# Finding the share of Ta replaced by Nb that gives a target density for TaC (rock salt)

For TaC (rock salt), I searched for the share of Ta replaced by Nb that gives a density of 10.80 g/cm³ within 0.30 g/cm³, using PBE in the unnamed plane-wave code. Only 0, 25, 50, 75 and 100 % can be run, and nothing in between.

At 25 % the result is 12.64 g/cm³.

Too high. With a single point the direction is unknown, so a second run at 50 %: 11.00 g/cm³. That is within the tolerance of the target, so the search stops here after two runs.